Locating a chosen density among crystals that contain iron

We ask which of 9 crystals that contain iron has a density of 9.40 g/cm³, within 0.20 g/cm³. We compute the density for one candidate at a time with LDA in the unnamed code.

For guidance, the known mean atomic mass of each candidate appears below.

\begin{tabular}{lr}
\hline
candidate & mean atomic mass (u) \\
\hline
Fe3Rh (Fm-3m) & 67.6 \\
FeNi (P4/mmm) & 57.3 \\
FeSi (CsCl type) & 42.0 \\
Mg2FeH6 (Fm-3m) & 12.3 \\
FeO (rock salt) & 35.9 \\
FePt (P4/mmm) & 125.5 \\
FeB4 (Pnnm) & 19.8 \\
FeNi3 (Fm-3m) & 58.0 \\
FeO (CsCl type) & 35.9 \\
\hline
\end{tabular}

Among crystals that contain iron, those with a higher mean atomic mass mostly have a higher density, according to earlier results. The search uses this trend.

We start with Fe3Rh, which gives 9.61 g/cm³.

The value lies above the target, so we move to a lower mean atomic mass. FeNi3 has 58.0 u and gives 9.37 g/cm³.

With 9.37 g/cm³, FeNi3 lies within the tolerance. The search ends after two runs.